# Finding the biaxial strain in its plane that gives NiICl (single layer) a target mean nearest-neighbour distance

Calculations with PBEsol in GPAW are used to find out at which biaxial strain in its plane the mean nearest-neighbour distance of NiICl (single layer) equals 2.501 Å, to within 0.001 Å. Only the settings -1, -0.5, 0, +0.5 and +1 % can be computed.

Starting at −1 %, the calculation returns 2.491 Å. So far the value is too low. It is known that stretching a crystal usually moves its atoms apart, and this points to −0.5 % as the next setting. The run there returns 2.496 Å. From the last two runs, a linear estimate puts the target at about 0.00 %. The run is made at 0 %, the nearest available setting, and gives 2.501 Å. This value matches 2.501 Å within the tolerance, which ends the search.

The runs discussed so far appear below, listed in the order in which they were made.

| strain (%) | mean nearest-neighbour distance (Å) |
|---|---|
| −1 | 2.491 |
| −0.5 | 2.496 |
| 0 | 2.501 |